The target is a volume per atom of 12.005 Å³ for Hf6TaNbC8 (C2/m). A deviation of up to 0.030 Å³ is acceptable. We change the biaxial strain in the (001) plane and calculate with SevenNet-0 in SevenNet. Keep in mind that only a few settings are available. They are -4.5, -3, -1.5 and 0 %.

Let us start with -4.5 %. The result is 11.596 Å³. The current value is too low. Here the physics helps, since stretching a crystal usually gives it more volume. The next setting is therefore -3 %. It gives 11.813 Å³.

A straight line through the two latest points crosses the target at roughly -1.7 %. So we go to -1.5 %, the nearest setting. This gives 12.023 Å³. This result is within the tolerance. No more runs are needed.